We ask at which biaxial strain in the (001) plane the volume per atom of Ta2AsP (Imm2) reaches 16.517 Å³, within 0.020 Å³. We answer this with PBE calculations in GPAW 26.7.0. Calculations are available only at -2.25, -1.5, -0.75 and 0 %.

The first run, at 0 %, gives 16.771 Å³.

The current result is too high. It is known that stretching a crystal usually gives it more volume. This points to -1.5 %, which yields 16.518 Å³. At -1.5 %, we obtain 16.518 Å³. This satisfies the target of 16.517 Å³.